Aim: find the biaxial strain in the (110) plane at which Ba2Hf3PbO9 (P4/mmm) has a minimum direct gap of 3.516 eV, within 0.010 eV. The runs use PBE in VASP. Worth bearing in mind that runs are limited to -1.5, -0.75, 0, +0.75 and +1.5 %.

The first run, at 0 %, gives 3.456 eV. The value is below the target. With only one point the direction is unknown, so we try −1.5 %, which gives 3.578 eV.

By a linear estimate the target sits at about −0.74 %, so the next run is at the nearest available setting, −0.75 %. Result: 3.516 eV. This meets the target of 3.516 eV to within the tolerance, and the search ends.